We seek the pressure at which the volume per atom of In2Se2S (P3m1) comes to 21.813 Å³, within 0.100 Å³. Each run is a calculation with PBE+D3(BJ) in Quantum ESPRESSO. Only the settings 0, 1.5, 3 and 6 GPa can be computed.

Starting at 0 GPa, we obtain 24.496 Å³. The value so far is too high. It is known that pressure lowers the volume per atom. The next setting is therefore 3 GPa, on the side this points to. It gives 22.782 Å³. The last two runs define a straight line. It meets the target at roughly 4.7 GPa, so the next run is at 6 GPa. The value is 21.829 Å³. The result falls within the tolerance around the target. The search is complete after three runs.